At which strain along [110] under uniaxial stress does the volume per atom of Cd4SeS3 (P-43m) reach 26.976 Å³, to within 0.020 Å³? Calculations with PBE in VASP 6.6.1 can answer that. The calculations can only be run at a fixed set of settings: -2, -1, 0, +1 and +2 %.

The first run, at -1 %, gives 26.898 Å³. The result so far is too low, and physics points the way: stretching a crystal usually gives it more volume. Moving accordingly to +1 % gives 27.063 Å³. Going by a straight line through the last two runs, the target should be near -0.1 %. The nearest setting, 0 %, produces 26.984 Å³. With that, the target of 26.976 Å³ is met within the tolerance after three runs.